In this example, the question is which of 13 crystals that contain magnesium has a band gap of 0.8 eV, within 0.1 eV. We calculate the band gap for one candidate at a time, using PBE in SIESTA. Here is the mean nearest-neighbour distance of every candidate, taken from earlier calculations:

| candidate | mean nearest-neighbour distance (Å) |
|---|---|
| Mg3Te2Se (P-6m2) | 2.92 |
| Mg3Ir (P6_3/mmc) | 2.81 |
| MgS2 (C2/m) | 2.29 |
| MgCdO2 (Cm) | 2.06 |
| Ba3MgNb2O9 (P-3m1) | 2.18 |
| MgTi (CsCl type) | 2.91 |
| MgCuSeS (Pmm2) | 2.39 |
| MgZnO2 (P-4m2) | 2.00 |
| MgHgTeSe (R3m) | 2.73 |
| Mg2Pt (antifluorite) | 2.73 |
| MgZn3S4 (Pm-3m) | 2.58 |
| MgSiN2 (R-3m) | 2.01 |
| MgSc2N2F2 (F-43m) | 2.08 |

What do earlier results for crystals that contain magnesium tell us? Mostly, a larger mean nearest-neighbour distance goes together with a smaller band gap, and we will let this guide the choice.

First on the list is Mg3Ir, which gives a band gap of 0.0 eV.

This is too low, so a crystal with a smaller mean nearest-neighbour distance is taken next: MgZn3S4, with 2.58 Å. It gives 0.0 eV.

That falls short, so the next candidate is MgCuSeS, with a smaller mean nearest-neighbour distance of 2.39 Å. Its result is 0.0 eV.

Because the result is too low, we choose Ba3MgNb2O9, whose mean nearest-neighbour distance of 2.18 Å is smaller. Its result is 2.7 eV.

Next, we draw a straight line through the last two results. It meets the target near a mean nearest-neighbour distance of 2.33 Å, so we take MgS2, the closest remaining candidate at 2.29 Å, and get 0.9 eV.

This is the crystal we were looking for, so the search is finished.